## Share of In replaced by Al as a handle on the lattice parameter b of ScInN2 (Pmm2)

I looked for the share of In replaced by Al that brings the lattice parameter b of ScInN2 (Pmm2) to 4.57 Å, within 0.01 Å, using PBEsol in VASP 6.6.1. Only 0, 33.3, 66.7 and 100 % are available as settings for the runs, so intermediate values can't be checked directly.

The first setting tried is 66.7 %, which gives 4.45 Å. Too low. With only one point it isn't clear which way to move, so I tried 33.3 % next and got 4.53 Å. The value moved towards the target without reaching it, so 0 %, further along, is next. It comes out at 4.59 Å. No setting hits the target here. 0 % and 33.3 % are neighbours, and 4.57 Å lies between their results, but neither lands within the tolerance. The closest is 0 %, with 4.59 Å. A straight line between the two results reaches 4.57 Å at about 11 %.